This search determines the biaxial strain in the (001) plane that gives Ti3NiSi4 (Pmc2_1) an in-plane stress of 1.1 GPa within 0.2 GPa. Each run is a PET-MAD-S 1.6 calculation in UPET 0.3.1. No runs can be made at settings other than -1, -0.5, +0.5 and +1 %.

The initial run is at −1 %. It gives −2.4 GPa. The next run uses +0.5 % and gives 1.1 GPa. It was chosen because the value so far is too low and more stretching needs more tensile stress. This meets the target: at +0.5 %, the result is 1.1 GPa, after two runs in total.